For Ga4Se3S (P3m1), the strain normal to the plane is to be brought to 0.4 %, within 0.1 %, by varying the biaxial strain in the (0001) plane. Calculations with SevenNet-0+D3(BJ) in SevenNet supply the values. The accessible settings are limited to -2, -1, +1 and +2 %.

A first calculation at −2 % yields 0.8 %.
The value so far is too high. Since a crystal that is stretched in a plane usually gets thinner across it, the next setting is −1 %. It gives 0.4 %.
With the target at 0.4 %, the result falls within the tolerance. The search therefore stops.